We are looking among 12 crystals that contain palladium for one with a volume per atom of 12.934 Å³, give or take 0.400 Å³. Each candidate is calculated separately with PBE in Quantum ESPRESSO.

For all candidates the mean atomic mass is known in advance:

| candidate | structure | mean atomic mass (u) |
|---|---|---|
| Al3Pd2 | P-3m1 | 58.76 |
| PdBi | R-3m | 157.70 |
| Li2PdH4 | I4/mmm | 17.76 |
| Pd2Ge | P-62m | 95.16 |
| Co2Pd4SiGe2 | Pm | 79.65 |
| HfPd5 | F-43m | 118.43 |
| InPd | P3m1 | 110.62 |
| NiPdRu6Si4 | Pm | 73.66 |
| PdGe | zinc blende | 89.53 |
| GaNiCuPd | F-43m | 74.60 |
| Ti2Pd3 | Cmcm | 83.00 |
| HfPd2 | I4/mmm | 130.44 |

The choice follows a trend seen for crystals that contain palladium. Earlier results show that a higher mean atomic mass mostly comes with a larger volume per atom. Starting with PdBi, we get 22.535 Å³. Too high. We move to a lower mean atomic mass and take NiPdRu6Si4, with 73.66 u, which gives 13.153 Å³. This is the crystal we were after, found after two runs.